The volume per atom of ZnAlPt6 (P4/mmm) was calculated with UPET 0.3.1 at the PET-OMat-S level for several values of the share of Pt replaced by Pd, until a value of 15.050 Å³ was reached within 0.008 Å³. Runs can be performed only at the settings 0, 16.7, 41.7, 83.3 and 100 %, and no intermediate values are accessible.

A first run at 83.3 % gave 14.940 Å³. As the result fell short of the target and one run does not indicate the direction, a second calculation was performed at 100 %, yielding 14.910 Å³. From a straight line through the two most recent points, the target is expected at about 22 %. The run at 16.7 %, the nearest available setting, yielded 15.049 Å³. This is within the tolerance, and the search was therefore ended.